# Selecting from crystals of space group R3m by minimum optical phonon frequency

For 10 crystals of space group R3m, Stillinger-Weber calculations in LAMMPS determine the minimum optical phonon frequency one crystal at a time until one matches 27.9 cm⁻¹ within 3.0 cm⁻¹.

Earlier calculations give the mean nearest-neighbour distance of each candidate, listed below.

| candidate | mean nearest-neighbour distance (Å) |
|---|---|
| Cd5Te4Se | 2.74 |
| Zn5Te4Se | 2.58 |
| Zn7Se5S2 | 2.41 |
| Zn3Cd5Se7S | 2.52 |
| Zn2SeS | 2.38 |
| Zn7Se2S5 | 2.36 |
| CdHg4Te5 | 2.80 |
| Zn3CdSeS3 | 2.40 |
| Hg5Te4Se | 2.74 |
| Zn4CdSe4S | 2.44 |

In earlier results, crystals of space group R3m whose mean nearest-neighbour distance is larger mostly show a minimum optical phonon frequency that is lower. The choice of candidates relies on this. The first candidate is Zn7Se5S2, with a minimum optical phonon frequency of 33.0 cm⁻¹. Too high, so we choose Zn4CdSe4S, whose mean nearest-neighbour distance is larger at 2.44 Å. Its result is 43.7 cm⁻¹. The result for Zn4CdSe4S moves away from the target, against the rule of thumb, so the mean nearest-neighbour distance is not all that counts. To bring the value down, the next candidate is Zn3Cd5Se7S, with a larger mean nearest-neighbour distance of 2.52 Å. It gives 25.9 cm⁻¹. The result falls within the tolerance of the target, so this crystal is the one sought, found after three runs.